For Ga7Te10 (R32), we want a volume per atom of 32.07 Å³ (within 0.05 Å³) and ask which strain along [1-100] under uniaxial stress gives it. Calculations with r2SCAN in VASP 6.6.1 were used to find out. Only the settings -2.4, -1.2, 0, +1.2 and +2.4 % were possible for the runs.

We started at +2.4 % and got 33.07 Å³. So far the value is too high. We know that stretching a crystal usually gives it more volume, so the next step was +1.2 %, which gave 32.80 Å³. Drawing a straight line through the last two results puts the target near −2.0 %, so we ran the closest available setting, −2.4 %, and got 32.07 Å³. We stopped here, since this result is within the tolerance. In total the search took three runs.